# Target shear modulus search across crystals that contain arsenic

Goal: find which of 11 crystals that contain arsenic has a shear modulus of 10.87 GPa, within 1.00 GPa. We calculate the shear modulus one candidate at a time with PBEsol in GPAW.

Below, the table gives each candidate with its volume per atom from earlier calculations.

```
candidate	volume per atom (Å³)
ZrAs (rock salt)	19.7
CsBa2AsBr2 (P-6m2)	39.8
AlInAsP (Pm)	24.0
Sc4AsP3 (Pm-3m)	18.5
BeGeAs2 (I-42d)	19.7
MgCdSi2As4 (I-4)	23.5
Al2AsP (P3m1)	21.7
ZnSnAs2 (I-42d)	25.0
Al2BAs3 (P3m1)	19.8
Al4As3P (P3m1)	22.3
GaAlAs2 (Cm)	23.0
```

Earlier results for crystals that contain arsenic show that those with a larger volume per atom mostly have a lower shear modulus. This guides the choice of candidates.

We begin the search at GaAlAs2, which yields 39.34 GPa. Too high. We pick ZnSnAs2 with a larger volume per atom of 25.0 Å³ and obtain 32.37 GPa. The result lies above the target. Next is CsBa2AsBr2, whose volume per atom is larger (39.8 Å³), and it yields 11.17 GPa. The result meets the target of 10.87 GPa, so this crystal is the answer.